At which pressure does the lattice parameter c of Ge2Pb3Se5 (R-3m) come to 50.895 Å, within 0.020 Å? This was determined from PBEsol calculations in Quantum ESPRESSO 7.5. Calculations can be carried out at 0, 0.5, 1, 1.5 and 2 GPa only.

A first calculation was made at 0 GPa, giving 51.361 Å. The value so far is too high. Since pressure usually shortens the lattice parameters, the next run uses 1 GPa, which gives 51.104 Å. A straight line through the last two runs reaches the target at about 1.81 GPa. The nearest available setting is 2 GPa, which gives 50.887 Å. That lies within the tolerance, and no further runs were needed.